A search among crystals that contain aluminium for a given Debye temperature

Which of 12 crystals that contain aluminium has a Debye temperature of 450 K, within 10 K? The Debye temperature is calculated for one candidate at a time, with PET-OMat-S in UPET 0.3.1. Earlier calculations report the mean nearest-neighbour distance for all candidates. The values are collected in the following table.

| candidate | mean nearest-neighbour distance (Å) |
|---|---|
| Al2InAsP2 (I-4m2) | 2.443 |
| Al4GaInB2P8 (Pm) | 2.212 |
| HfTaAlN3 (P3m1) | 2.133 |
| GaAlN2 (R-3m) | 2.069 |
| Al6NiRu (P-6m2) | 2.494 |
| Mn4Al5Co (P4/mmm) | 2.570 |
| ZrTaAlC (P-3m1) | 2.397 |
| SrLiAlIn2P4 (P-42m) | 2.536 |
| Al9CdCoMo (P-6m2) | 2.612 |
| AlNi (R-3m) | 2.504 |
| Nb8AlNi2Si (P422) | 2.584 |
| AlIn2As2P5 (R3m) | 2.439 |

We choose candidates using a trend in earlier results for crystals that contain aluminium. In these, the Debye temperature is mostly lower when the mean nearest-neighbour distance is larger.

For GaAlN2, the first candidate, the calculated Debye temperature is 823 K. The result is above the target. The next choice is Al6NiRu, with a larger mean nearest-neighbour distance of 2.494 Å. It gives 433 K. The result is below the target. The next choice is Al2InAsP2, with a smaller mean nearest-neighbour distance of 2.443 Å. It gives 377 K. For Al2InAsP2, the value moved away from the target. The rule of thumb fails here, and the mean nearest-neighbour distance alone does not decide the result. The search continues. Since the value is too low, we move to a smaller mean nearest-neighbour distance. The candidate is ZrTaAlC (2.397 Å), which gives 453 K. The result is close enough to the target of 450 K. This crystal is the answer, found after four runs.